Target for this series: a density of 5.766 g/cm³ for GeSnSe2 (R-3m), within 0.007 g/cm³, by adjusting the biaxial strain in the (0001) plane. Calculations are done with CHGNet 0.3.0 in the chgnet package. Only the settings -2.4, -1.2, 0, +1.2 and +2.4 % were available for the calculations.

Starting at -2.4 %, the calculation yielded 5.871 g/cm³. Given that stretching a crystal usually lowers its density, a value that is too high indicates on which side the next setting should lie. Accordingly, -1.2 % was chosen and gave 5.815 g/cm³.

A linear estimate from the last two results places the target near -0.1 %. The run at 0 %, the closest setting available, gave 5.769 g/cm³. The result agrees with the target of 5.766 g/cm³ within the tolerance, so no further runs are needed. The search took three runs.